The question addressed here is which biaxial strain in the (110) plane brings the Drude plasma energy of MoSi2 (I4/mmm) to 2.27 eV, to within 0.01 eV, and it is answered by a series of r2SCAN calculations with the unnamed code. Only the settings 0, +0.75, +1.5 and +2.25 % are admissible in the runs, which means that the search proceeds over these values alone.

The first run, at 0 %, gives 2.30 eV. With the first run placed at the outermost setting and its result above the target, every remaining candidate lies on one side. The next step is +0.75 %, and it gives 2.26 eV. At +0.75 % the result of 2.26 eV satisfies the target of 2.27 eV, and no further runs are needed. In total, two runs were made.